Among 16 crystals that contain boron, a crystal with a shear modulus of 148.0 GPa, to within 5.0 GPa, was sought. Candidates were calculated one after another with PET-MAD-S 1.6, using UPET. Earlier calculations had already provided the formation energy for each candidate, as shown below.

\begin{tabular}{lrr}
\hline
candidate & structure & formation energy (eV/atom) \\
\hline
GaIn2B3Sb6 & P3m1 & 0.291 \\
InBAsP & P3m1 & 0.028 \\
InBP2 & P3m1 & 0.062 \\
Al3B2As3P2 & Imm2 & -0.251 \\
In2B2AsP3 & Pmm2 & -0.010 \\
AlGa2In2BAs6 & Cm & -0.284 \\
InB2N3 & Cm & -0.497 \\
Al3SiB5 & Amm2 & 0.160 \\
AlGaBAs3 & P3m1 & -0.186 \\
NbB2 & P6/mmm & -0.778 \\
GaB4As2N3 & R3m & -0.121 \\
InBSbAs & R3m & 0.100 \\
ZrHfB2 & P4/mmm & -0.466 \\
In2BSb2As & Imm2 & 0.098 \\
Ga2BP3 & Cmc2\_1 & -0.406 \\
MgTiB4 & P6/mmm & -0.648 \\
\hline
\end{tabular}

Earlier results for crystals that contain boron showed that those with a higher formation energy mostly had a lower shear modulus, and this guided the choice of candidates. The first calculation, for GaB4As2N3, yielded 42.5 GPa. As the value fell short of the target, the next candidate was NbB2, whose formation energy was lower at −0.778 eV/atom. The result was 161.5 GPa. A straight line through the last two results put the target at a formation energy of about −0.703 eV/atom. Of the candidates left, MgTiB4 came nearest, at −0.648 eV/atom, and it gave 147.8 GPa. With this result the search was complete, as the crystal met the target.